### A target net spin moment per atom sought within crystals that contain tungsten

This entry records the search for a crystal, among 13 crystals that contain tungsten, with a net spin moment per atom of 0.449 μB, within 0.020 μB. The net spin moment per atom is calculated with HSE06 in the unnamed code, one candidate at a time. The table below shows the volume per atom of each candidate, as obtained in earlier calculations.

```
candidate  structure  volume per atom (Å³)
SrMnWO6         P312                13.273
MgMnW2O8         P-1                11.264
TiAl10W         P312                15.608
Ir3WO8          Immm                10.799
CuWO4           P2/c                10.985
CrWAsO        P4/nmm                17.525
Ti3WO8          Immm                10.578
MgMnW2O8          P2                11.262
NiWO4           P2/c                10.698
MnWO4           P2/c                11.607
V2WO6       P4_2/mnm                10.582
CrWSbO        P4/nmm                19.541
Ti2CoW        P4/mmm                14.876
```

Among crystals that contain tungsten, earlier results indicate that a larger volume per atom mostly goes with a smaller net spin moment per atom. The choice of candidates follows this trend. The first candidate is SrMnWO6, whose net spin moment per atom comes out as 0.333 μB. This lies below the target. With its smaller volume per atom of 11.264 Å³, MgMnW2O8 (P-1) is calculated next and gives 0.417 μB. With the value too low, Ir3WO8 is chosen next for its smaller volume per atom of 10.799 Å³. The calculation returns 0.084 μB. Contrary to expectation, Ir3WO8 gives a value further from the target. The volume per atom is evidently not the only factor, and the search proceeds. With the value too low, V2WO6 is chosen next for its smaller volume per atom of 10.582 Å³. The calculation returns 0.444 μB. This crystal therefore meets the target of 0.449 μB within the tolerance and is the one sought.